We search 13 crystals that contain aluminium for one with a mean nearest-neighbour distance of 1.9707 Å, within 0.0200 Å, and calculate each candidate in turn with SevenNet-l3i5+D3(BJ) in SevenNet. The table lists the mean atomic mass of each candidate, which is already known.

```
candidate     structure  mean atomic mass (u)
AlGa6InAs6P2         Cm                 66.98
YAl3O6               R3                 26.58
Al2GaP3              Cc                 36.10
Al4As3P            P3m1                 45.46
Sr2NbAlO6        P4/mmm                 39.11
CaZrAl2O6           R32                 28.13
YAl2InO6           Imm2                 35.37
AlInO3              R3m                 37.96
Al2BiPO8           P222                 35.16
SrAl2SnO6           R32                 35.63
AlB3As4           P-6m2                 44.89
Al2CO             F-43m                 20.49
Al2O3              Ia-3                 20.39
```

The choice of candidates follows earlier results for crystals that contain aluminium, in which those with a higher mean atomic mass mostly show a larger mean nearest-neighbour distance. The first candidate is CaZrAl2O6, and its mean nearest-neighbour distance comes out as 1.9358 Å. This is too low, so we move to a crystal with a higher mean atomic mass: Al2BiPO8, with 35.16 u. It gives 1.7350 Å. Contrary to the rule of thumb, the value for Al2BiPO8 lies further off, so the mean atomic mass is not the whole story. Since the value is too low, we try Al4As3P, which has a higher mean atomic mass (45.46 u). It gives 2.4100 Å. A straight line through the last two results puts the target at a mean atomic mass of about 38.76 u. Of the crystals left, Sr2NbAlO6 comes nearest, with 39.11 u. It gives 2.0889 Å. Fitting a straight line to the last two results gives about 36.77 u for the mean atomic mass. The closest candidate left is Al2GaP3 (36.10 u), which yields 2.3533 Å. The result for Al2GaP3 runs against the rule of thumb, so other factors besides the mean atomic mass play a part. We need a lower result, so we take YAl2InO6, with a lower mean atomic mass of 35.37 u. The calculation gives 1.9520 Å. So this crystal is the one we look for, found after six runs.